At which share of Zn replaced by Cd does the effective hole mass of MgZn5O6 (P3m1) reach 0.717 mₑ, within 0.004 mₑ? We answer this with r2SCAN calculations in the unnamed code. All calculations start from structures that had already been relaxed with PBE. We can run calculations at 0, 20, 60, 80 and 100 %, and at no other settings.

The search begins at 60 %, with a result of 0.492 mₑ.
Since the result is too low and the direction is not yet known, a second run at 0 % is needed. It yields 0.727 mₑ.
The target lies between the results at 0 % and 60 %, so we try 20 %, which lies between them. It gives 0.709 mₑ.
No available setting works here. The neighbouring settings 0 % and 20 % bracket the target of 0.717 mₑ, yet both miss it by more than the tolerance. The closest result comes from 20 %, at 0.709 mₑ. Drawing a straight line between the two results puts the target at roughly 11 %.

All runs mentioned above appear in the table below, arranged in the order in which they were performed.

```
share replaced (%)	hole mass (mₑ)
60	0.492
0	0.727
20	0.709
```